For LiAlO2 (R-3m), the question is which share of Al replaced by Ga yields a density of 4.36 g/cm³, within 0.08 g/cm³. The answer is sought through revPBE calculations performed with the unnamed plane-wave code. Only the settings 0, 33.3, 66.7 and 100 % are accessible to the calculations.

The first run, at 100 %, gives 4.80 g/cm³. An extreme setting was used for the first run, and the resulting value exceeded the target. The remaining settings all lie on one side of it. Of these, 33.3 % came next and gave 3.78 g/cm³. From the last two runs, a linear estimate puts the target at approximately 71 %. The nearest setting that can be used is 66.7 %, which gives 4.31 g/cm³. The value is sufficiently close to the target of 4.36 g/cm³, and the search is complete after three runs.